Which of 15 crystals that contain strontium has a volume per atom of 12.5 Å³, within 0.2 Å³? This is found by calculations with rigid-ion Morse in LAMMPS, one candidate at a time. For each candidate, the mean atomic mass is known in advance. The values are as follows.

```
candidate       structure  mean atomic mass (u)
Ba3Sr5Ti8O24       P4/mmm                  40.4
SrSnO3                R-3                  50.9
SrZrO3               Pnma                  45.4
BaSr2Zr3O9           Cmmm                  48.7
SrTiFe2O6              R3                  34.3
BaSrZrSnO6           Pmm2                  53.1
BaSrCaMgGe2O8        P3m1                  40.2
SrZrAl2O6           I-42m                  32.9
Ba3SrZr2Sn2O12       I4mm                  55.6
Sr2SiGeO6            Pmma                  37.2
SrCaTiO4             I4mm                  34.2
Ba4SrZr5O15          Cmmm                  53.3
BaSr2Ti3O9           Cmmm                  40.0
BaSrO2               Imma                  64.2
Sr2Ca2Al6O13         Fmm2                  27.2
```

Among crystals that contain strontium, a higher mean atomic mass has mostly been found together with a larger volume per atom. The choice of candidates is guided by this. A first calculation is made for SrZrAl2O6. It gives 10.3 Å³. The value is too low. The next candidate, SrZrO3, has a higher mean atomic mass (45.4 u). For it, 14.0 Å³ is obtained. The last two results are joined by a straight line. It meets the target near a mean atomic mass of 40.3 u. So BaSrCaMgGe2O8 is taken, at 40.2 u, and gives 14.0 Å³. The result is too high. A lower mean atomic mass is therefore sought. SrTiFe2O6 is chosen (34.3 u), and it gives 11.4 Å³. By a linear estimate, a mean atomic mass of about 36.8 u is needed. The closest remaining candidate is Sr2SiGeO6 (37.2 u). The result is 10.8 Å³. Against the rule of thumb, Sr2SiGeO6 led away from the target. Clearly, the mean atomic mass does not decide everything. Further candidates are tried. Since the result falls short of the target, we turn to a higher mean atomic mass and take BaSr2Ti3O9, with 40.0 u, which gives 12.3 Å³. This crystal meets the requirement. The search is finished after six runs.